For SiO2 (P3_221), the minimum direct gap should be 8.70 eV, within 0.01 eV. Which biaxial strain in the (0001) plane gives this? PBE0@PBE calculations in GPAW are used to find out. The crystal structures were relaxed beforehand with a different method, PBE. We can run the calculation at -2, -1, 0, +1 and +2 % only.

At 0 %, the first run gives 8.60 eV. The result is too low. To find which way to go, the next run is at −1 %. It gives 8.65 eV.

A straight line through the last two runs reaches the target at about −2.0 %. The nearest available setting is −2 %. It gives 8.69 eV. That is close enough. The search took three runs.